The aim was to find which of 9 crystals that contain gadolinium had a mean nearest-neighbour distance of 3.17 Å, within 0.04 Å. The mean nearest-neighbour distance was calculated for one candidate at a time with MACE-MPA-0 in MACE. The mean atomic mass of every candidate was already known and is listed below.

```
candidate          mean atomic mass (u)
GdY2SbC (P4/mmm)                   93.8
GdMg2Ni9 (R-3m)                    61.2
GdMn (CsCl type)                  106.1
RbGdSe2 (R-3m)                    100.2
GdAlO3 (R-3c)                      46.4
GdO (zinc blende)                  86.6
GdPtSn2 (P4/mmm)                  147.4
KGdSn2O6 (P4/mmm)                  53.0
Gd3SbC (Pm-3m)                    121.1
```

Among crystals that contain gadolinium, a higher mean atomic mass mostly went with a larger mean nearest-neighbour distance in earlier results, and the search made use of this. The search started from RbGdSe2, which gave 3.07 Å. The result was below the target, and the next candidate was chosen with a higher mean atomic mass. This was GdMn (106.1 u), which gave 3.06 Å. Contrary to the rule of thumb, GdMn took the value further from the target. The mean atomic mass alone did not decide the outcome, and the search went on. Since the value was too low, Gd3SbC was calculated next, as its mean atomic mass of 121.1 u was higher. The result was 2.68 Å. The result for Gd3SbC moved away from the target, against the rule of thumb, so the mean atomic mass was not all that mattered. The search continued. Being too low, this pointed to a crystal with a higher mean atomic mass. The choice was GdPtSn2, with 147.4 u, and it gave 3.17 Å. With this, the crystal matching 3.17 Å had been found, after four runs.